Finding the pressure that gives Li2Se (antifluorite) a set lattice parameter a

Goal: a lattice parameter a of 5.8918 Å ± 0.0200 Å for Li2Se (antifluorite), by varying the pressure. Calculations: PBEsol, SIESTA. Runs can be made at 0, 2, 4, 6 and 8 GPa only.

At 0 GPa: 5.9812 Å. The value is too high. Since pressure usually shortens the lattice parameters, the next setting is 4 GPa, which gives 5.7988 Å. The last two runs, joined by a straight line, point to about 2.0 GPa. At 2 GPa, the closest available, the result is 5.8819 Å. This matches 5.8918 Å within the tolerance. The search ends after three runs.

The table below gathers these runs in sequence.

| pressure (GPa) | a (Å) |
|---|---|
| 0 | 5.9812 |
| 4 | 5.7988 |
| 2 | 5.8819 |